Which biaxial strain in the (001) plane gives NbW2Mo (Pmmm) a mean nearest-neighbour distance of 2.738 Å, within 0.002 Å? Runs with PBE in GPAW 26.7.0 settle this. We may carry out runs at -1.5, -1, -0.5 and 0 % and at no intermediate or additional settings.

At -1.5 % the result is 2.724 Å.

At present the value is too low. It is known that stretching a crystal usually moves its atoms apart, so the search moves to -0.5 %. This gives 2.751 Å.

Linearly, the target would lie at about -0.98 %. The closest setting available is -1 %. It gives 2.738 Å.

That lies within the tolerance, and the search is complete after three runs.